# Locating a target mean nearest-neighbour distance among crystals that contain copper

Among 15 crystals that contain copper, the search is for one with a mean nearest-neighbour distance of 2.50 Å within 0.02 Å, using r2SCAN calculations in the unnamed code, one candidate at a time. Each candidate's mean atomic mass, known beforehand, appears in the table below.

| candidate | structure | mean atomic mass (u) |
|---|---|---|
| Cu2AgSb | P-6m2 | 89.2 |
| InCu | P-3m1 | 89.2 |
| Cu2SnS3 | Cc | 57.0 |
| Cu2Ag | P4/nmm | 78.3 |
| ZrTaCu2 | P-6m2 | 99.8 |
| Y4Cu4Se3SO4 | I4mm | 58.9 |
| Cu3As | Pm-3n | 66.4 |
| RbKCuBr4 | I-4m2 | 72.5 |
| Na12CuAgAu2O8 | Amm2 | 40.4 |
| TiCu2 | P6/mmm | 58.3 |
| InNi2Cu | I4/mmm | 73.9 |
| Cu3Si | I4/mmm | 54.7 |
| Ta2AlCu | P4/mmm | 113.1 |
| CuBi | NiAs type | 136.3 |
| CaCu2SnSe3S | Cm | 69.4 |

For crystals that contain copper, earlier results point to a link: a higher mean atomic mass usually comes with a larger mean nearest-neighbour distance. The search uses this as a guide.

A first calculation, for TiCu2, yields a mean nearest-neighbour distance of 2.47 Å.

With the result too low, Y4Cu4Se3SO4 is chosen for its higher mean atomic mass of 58.9 u. It yields 2.33 Å.

Moving away from the target, the result for Y4Cu4Se3SO4 goes against the rule of thumb, and the mean atomic mass is evidently not all that counts. The search goes on. With the result too low, Cu2Ag is chosen for its higher mean atomic mass of 78.3 u. It yields 2.49 Å.

With this result, the crystal sought has been found.